We calculate the volume per atom of Ga6In2Te3Se5 (P3m1) with vdW-DF-cx in SIESTA at several values of the pressure until it equals 27.6 Å³ within 0.1 Å³. Runs can be made at 0, 0.5, 1 and 2 GPa only.

The first run, at 0 GPa, gives 28.6 Å³.

Pressure lowers the volume per atom. With the value too high, the search moves to 1 GPa, which gives 27.6 Å³.

The target of 27.6 Å³ is met within the tolerance, and the search stops here.